We want the pressure at which ZrTiGe2 (Pmmn) has a lattice parameter a of 3.7535 Å, to within 0.0030 Å, and we find it with PBEsol calculations in SIESTA. Runs are possible at 0, 3, 6 and 9 GPa, and at no other settings.

A first calculation at 0 GPa yields 3.8023 Å.

Physics gives a clear hint here, since pressure usually shortens the lattice parameters. As the value so far is too high, the next step is 6 GPa, which yields 3.7546 Å.

That is close enough, and the search ends.